The in-plane stress of FeNiPt2 (P4/mmm) should reach 2.13 GPa, within 0.50 GPa. The biaxial strain in the (001) plane needed for this is found by r2SCAN calculations in VASP 6.6.1. Runs can be made at -1.5, -0.75, +0.75 and +1.5 % and at no other settings.

We start at +1.5 % and obtain 4.19 GPa. The result so far is too high. The search continues on the side indicated by the fact that more stretching needs more tensile stress, with +0.75 % giving 2.18 GPa. The result meets the target of 2.13 GPa within tolerance, so the search stops here, after two runs.